Target: a density of 10.372 g/cm³, within 0.300 g/cm³. Candidates: 12 crystals that contain carbon. Each is calculated in turn with LAK in VASP.

For each candidate, the mean atomic mass is already known. It is given below.

\begin{tabular}{lrr}
\hline
candidate & structure & mean atomic mass (u) \\
\hline
SiSn3C4 & P-43m & 54 \\
Zr2HfCN2 & P3m1 & 67 \\
HfTi6C7 & R-3m & 39 \\
Al2PbC2 & P-3m1 & 57 \\
Ta2CN & P-62m & 97 \\
TiMoC2 & R-3m & 42 \\
Ta2Nb3C2N3 & Amm2 & 71 \\
TaWC & P3m1 & 126 \\
Si4SnC5 & R3m & 29 \\
TaC & NiAs type & 96 \\
Nb2CN & P4/mmm & 53 \\
HfTaC2 & P-6m2 & 96 \\
\hline
\end{tabular}

Among crystals that contain carbon, a higher mean atomic mass mostly goes with a higher density. Earlier results show this. The search uses it as a guide.

The search starts with TaC. The calculated density is 13.396 g/cm³. The last result is too high. A crystal with a lower mean atomic mass is next. This is Ta2Nb3C2N3, with a mean atomic mass of 71 u. It gives 10.178 g/cm³. Its value meets the target of 10.372 g/cm³ within the tolerance. The search stops with this crystal.